For ZrVN2 (R-3m), the pressure that brings the lattice parameter c to 14.573 Å within 0.006 Å was sought through calculations with PBEsol in VASP 6.6.1. Runs are restricted to the settings 0, 2, 4, 6 and 8 GPa.

The calculation at 6 GPa, the first of the series, gave 14.602 Å. The result up to this point was too high. This, together with the fact that pressure usually shortens the lattice parameters, led to 8 GPa being calculated next, and 14.574 Å was obtained. This result is within the tolerance, so the search was concluded.